### Finding a crystal with a given minimum direct gap among crystals that contain germanium

Which of 10 crystals that contain germanium has a minimum direct gap of 3.9 eV, within 0.1 eV? I calculate the minimum direct gap with rSCAN in VASP, one candidate at a time. The crystal structures used here had been relaxed beforehand with PBEsol.

Below, each candidate is listed with its mean atomic mass, which I already have.

```
candidate           mean atomic mass (u)
GePbTeS (R3m)                        110
Si3Ge3N8 (Pm)                         30
Si7GeC8 (R3m)                         23
GeO2 (rutile)                         35
ZrGe2N4 (R3m)                         42
Ba4GeTe4Se (R3m)                     121
ZrTiGe2O6 (P4/mmm)                    38
ZrHfGe2O6 (P4/mmm)                    51
CeGeO4 (I4_1/a)                       46
GeTeO4 (Cmmm)                         44
```

For crystals that contain germanium, earlier results link a higher mean atomic mass to a lower value of minimum direct gap in most cases. I pick candidates with this in mind.

My first run is for ZrTiGe2O6, and the result is 1.8 eV. Since this falls short, the next candidate should have a lower mean atomic mass. I choose Si3Ge3N8, at 30 u, and get 3.9 eV. With this crystal the search is complete after two runs.